Finding the biaxial strain in the (11-20) plane that gives ZnTe (P6_422) a target mean nearest-neighbour distance

At which biaxial strain in the (11-20) plane does the mean nearest-neighbour distance of ZnTe (P6_422) come to 2.6534 Å, within 0.0030 Å? Calculations with r2SCAN in the unnamed code answer the question. The data set contains runs at -2.4, -1.2, 0, +1.2 and +2.4 % only.

Starting at 0 %, the calculation gives 2.6911 Å.

The current value is too high, and stretching a crystal usually moves its atoms apart. The search therefore continues with -2.4 %, where it finds 2.6544 Å. With this result inside the tolerance, the search is complete.